**Target ionisation energy among sheets that contain antimony**

The aim is to find a crystal among 15 sheets that contain antimony whose ionisation energy is 7.542 eV, accurate to 0.100 eV. Candidates are run one at a time with HSE06@PBE in GPAW. For the structures, we used geometries relaxed with r2SCAN+D3(BJ).

We already have the band gaps of all the candidates from earlier work:

| candidate | form | band gap (eV) |
|---|---|---|
| Bi3SbTe6 | 2 layers | 0.9 |
| BiSbI6 | 2 layers | 2.8 |
| BiSbTeSe2 | 3 layers | 1.1 |
| Sb2S2O | single layer | 2.7 |
| Bi2Sb2Te5Se | 2 layers | 0.8 |
| SbAsO4 | single layer | 5.1 |
| AgSbP2Se6 | single layer | 2.3 |
| Sb4Te5Se | single layer | 0.9 |
| Sb2S3 | 2 layers | 2.0 |
| BiSbS2I2 | 2 layers | 2.3 |
| BiSb3Se6 | 2 layers | 0.7 |
| Ge3Sb2O9 | 2 layers | 4.8 |
| BiSb3Te2Se4 | single layer | 1.4 |
| YSbI6 | single layer | 3.5 |
| SbPO4 | single layer | 5.9 |

The choice is guided by earlier results for sheets that contain antimony, in which candidates with a larger band gap mostly have a higher ionisation energy.

For Sb2S2O, the first candidate, the calculated ionisation energy is 5.851 eV. This is below the target, so we move to a crystal with a larger band gap, namely SbPO4 (5.9 eV), which gives 7.622 eV. The result meets the target of 7.542 eV, so this is the crystal we wanted.